Calculations with PBE+D3(BJ) in VASP are carried out at several settings of pressure in order to determine where the volume per atom of AlGa2B3N6 (Amm2) reaches 11.4 Å³, within 0.1 Å³. The set of admissible settings is restricted to 0, 1.5, 3 and 6 GPa.

The search begins at 0 GPa, where the result is 11.6 Å³. With the value too high, the relation that pressure lowers the volume per atom determines the side on which to continue. The run at 3 GPa returns 10.7 Å³. The target is enclosed by the runs at 0 GPa and 3 GPa. A calculation at 1.5 GPa, which lies between them, gives 11.1 Å³. The target of 11.4 Å³ lies between the results for 0 GPa and 1.5 GPa, which are neighbouring settings, but neither result is within the tolerance. The closer of the two is 0 GPa, with 11.6 Å³. Linear interpolation between the two results places the target at about 0.6 GPa.

The table below lists each of the runs described above in the sequence in which they were carried out.

```
pressure (GPa),volume per atom (Å³)
0,11.6
3,10.7
1.5,11.1
```